At which pressure does the change in volume per atom of Rb2CuSbCl6 (P-3m1) come to -5.494 %, within 0.500 %? We answered this with PBEsol calculations in SIESTA 5.4.2. Only 1.5, 3, 4.5 and 6 GPa are available as settings for the runs.

The first run, at 3 GPa, gives -8.967 %. The value falls short of the target. A second run at 1.5 GPa gives -5.209 %. The result is close enough to -5.494 %, so no further runs were needed.